This section searches for the pressure that brings the lattice parameter c of WS3 (P4/ncc) to 9.21 Å, within 0.10 Å. All runs use PBEsol in Quantum ESPRESSO 7.5. We can only run the calculations at 0, 1.5, 3 and 6 GPa.

We start at 3 GPa and obtain 9.69 Å. The current value is too high, and pressure usually shortens the lattice parameters. The next setting is therefore 6 GPa. It returns 9.25 Å. This lies within the tolerance of the target, so the search ends after two runs.